The question is this. At which biaxial strain in the (10-10) plane does the density of Sc3AlN4 (R-3m) reach 4.259 g/cm³, within 0.007 g/cm³? We answer it with calculations using PET-MAD-S 1.6+D3(BJ) in UPET. The available settings are limited to -0.75, 0, +0.75 and +1.5 %. Other settings cannot be computed.

A first calculation at 0 % gives 4.360 g/cm³. Here the result is too high. Since stretching a crystal usually lowers its density, we can tell where to look rather than guess. The next run uses +1.5 %, and it yields 4.261 g/cm³. This meets the target of 4.259 g/cm³ within the tolerance. The search took two runs.